### Dependence of the density of TaVF (Cm) on the biaxial strain in the (001) plane

The question here is which biaxial strain in the (001) plane gives TaVF (Cm) a density of 9.986 g/cm³, within 0.020 g/cm³. It is answered by a series of PET-OMAD-S calculations in UPET. Calculations are available only at the settings 0, +1, +2 and +3 %.

At 0 %, the first calculation yields 10.358 g/cm³. At this stage the value was too high. It is known that stretching a crystal usually lowers its density. The search therefore turned to +2 %, and the result was 10.105 g/cm³.

A straight line fitted to the previous two runs crosses the target at about +2.9 %. The next calculation uses the closest available setting, +3 %, and yields 9.984 g/cm³. This meets the target of 9.986 g/cm³ within the tolerance, and the search concludes after three runs.

The following table summarizes every run in the order in which it was performed.

\begin{tabular}{lr}
\hline
strain (\%) & density (g/cm³) \\
\hline
0 & 10.358 \\
2 & 10.105 \\
3 & 9.984 \\
\hline
\end{tabular}